The task is to find, among 14 crystals that contain antimony, a crystal whose effective hole mass is 0.766 mₑ within 0.060 mₑ. Each candidate is calculated in turn with PBEsol, using VASP. Previous calculations supply the minimum direct gap for all candidates. They are collected in the following table.

```
candidate              minimum direct gap (eV)
Al2SbAs (Pmn2_1)                           0.8
CsRbTlSbCl6 (F-43m)                        1.2
LiSbSe2 (P3m1)                             0.4
Mg3SbH3 (Pm-3m)                            1.5
GaCdSbS4 (I-4)                             1.3
Ti4CoIr3Sb4 (P-43m)                        0.9
GaAlSb2 (Pmn2_1)                           0.7
Zn3Sb2S2Cl8 (C2/m)                         2.8
Ta3SbO10 (Pmm2)                            1.9
Al7SbAs2P4 (Cm)                            0.6
Al4Sb3As (Cm)                              0.8
Mg2SiSnSb4 (I-4)                           0.7
NbFeSb (half-Heusler)                      1.2
Al5Sb4As (R3m)                             0.4
```

Guide for the search: in earlier results for crystals that contain antimony, a larger minimum direct gap mostly came with a larger effective hole mass. First comes Mg2SiSnSb4, whose effective hole mass is 0.146 mₑ. Too low, so we move to a larger minimum direct gap. For GaCdSbS4, with 1.3 eV, the result is 0.805 mₑ. With 0.805 mₑ, GaCdSbS4 meets the target after two runs.